**ScInO3 (P6_3/mmc): steering its minimum direct gap with the pressure**

At which pressure does the minimum direct gap of ScInO3 (P6_3/mmc) reach 2.447 eV, to within 0.010 eV? Calculations with PBEsol in VASP 6.6.1 answer the question. The available runs cover 0, 1.5, 3, 4.5 and 6 GPa and nothing in between.

The search opens at 0 GPa, where the result is 2.304 eV. The search began at one boundary of the settings, where the value proved too low. Moving to the only side left, it tries 1.5 GPa and finds 2.355 eV.

A linear estimate based on the last two runs lands at about 4.2 GPa, so the next run uses 4.5 GPa, the nearest available setting. It gives 2.450 eV. With the target reached within the tolerance, no further runs are needed. In total the search took three runs.

For reference, the runs appear below in the sequence in which they were made.

| pressure (GPa) | minimum direct gap (eV) |
|---|---|
| 0 | 2.304 |
| 1.5 | 2.355 |
| 4.5 | 2.450 |